The search covers 10 films with (100) faces, with the goal of an ionisation energy of 7.226 eV to within 0.100 eV. Candidates are calculated one by one with PBEsol as implemented in Quantum ESPRESSO.

From earlier calculations, the band gap is known for every candidate. The values are shown below.

| candidate | crystal structure | film | band gap (eV) |
|---|---|---|---|
| Ge2Sn(100) | C2/m | 6.3 Å, H-capped | 0.78 |
| LiZnPS4(100) | I-4 | 8.6 Å | 2.61 |
| ZnSb2O6(100) | P4_2/mnm | 4.7 Å | 1.67 |
| MgSiO3(100) | C2/m | 20.7 Å | 3.32 |
| Ga3As2P(100) | Imm2 | 4.0 Å | 1.59 |
| SiO2(100) | P4_32_12 | 7.5 Å | 5.69 |
| ZrBN2Cl(100) | I-4m2 | 5.9 Å | 1.83 |
| TaNbO5(100) | Pmn2_1 | 7.7 Å | 2.47 |
| AlGa2P3(100) | I-4m2 | 5.8 Å | 0.35 |
| HfTiO4(100) | C2 | 9.7 Å | 3.10 |

In earlier results for films with (100) faces, those with a larger band gap mostly had a higher ionisation energy. The search relies on this trend when choosing candidates.

The search begins with AlGa2P3(100), and the calculation gives 5.510 eV. Because the last result is too low, the search moves to a crystal with a larger band gap, namely LiZnPS4(100) (2.61 eV). The result is 6.249 eV. Drawing a straight line through the two most recent results points to a band gap near 5.60 eV. Among the crystals left, SiO2(100), at 5.69 eV, is nearest, and its result is 8.063 eV. Because the last result is too high, the search moves to a crystal with a smaller band gap, namely MgSiO3(100) (3.32 eV). The result is 6.563 eV. The search ended without a match. Judging from the results so far and the rule that guided the search, the sought crystal should have a band gap between 3.32 eV and 5.69 eV, but none of the untried candidates falls in that range. The closest result, 6.563 eV, belonged to MgSiO3(100).